Selection from crystals of space group R3m that contain oxygen by minimum direct gap

The task is to find, among 16 crystals of space group R3m that contain oxygen, a crystal with a minimum direct gap of 3.175 eV, within 0.100 eV. Candidates are calculated one at a time with PBE in VASP.

The table lists the formation energy of the candidates, as obtained in earlier calculations.

<table>
<tr><th>candidate</th><th>formation energy (eV/atom)</th></tr>
<tr><td>Mg2Cd3O5</td><td>−1.61</td></tr>
<tr><td>MgHfZn3O6</td><td>−2.17</td></tr>
<tr><td>Tl3SbO3</td><td>−0.84</td></tr>
<tr><td>HfPbO2F2</td><td>−2.82</td></tr>
<tr><td>ZrSnPb2O6</td><td>−1.96</td></tr>
<tr><td>Mg2Zn5O7</td><td>−1.78</td></tr>
<tr><td>BaPbSO</td><td>−1.49</td></tr>
<tr><td>NaCu3SO</td><td>−0.52</td></tr>
<tr><td>Mg2ZnGeO4</td><td>−1.81</td></tr>
<tr><td>BaCeO2F2</td><td>−3.49</td></tr>
<tr><td>AlAsO3</td><td>−2.03</td></tr>
<tr><td>AlInHgO4</td><td>−1.62</td></tr>
<tr><td>Zr3Sn2Pb5O15</td><td>−2.06</td></tr>
<tr><td>RbTaO3</td><td>−2.58</td></tr>
<tr><td>PbZrO3</td><td>−2.51</td></tr>
<tr><td>Mg3ZnO4</td><td>−2.31</td></tr>
</table>

Among crystals of space group R3m that contain oxygen, those with a higher formation energy have mostly had a smaller minimum direct gap in earlier results, and the search uses this as a guide.

First, AlInHgO4 is calculated. Its minimum direct gap is 0.165 eV.

The result is too low. The next candidate, HfPbO2F2, has a lower formation energy (−2.82 eV/atom) and gives 3.622 eV.

A linear estimate based on the last two results points to a formation energy of about −2.66 eV/atom, and RbTaO3, the nearest remaining candidate at −2.58 eV/atom, yields 3.171 eV.

This lies inside the tolerance, which identifies this crystal as the one sought.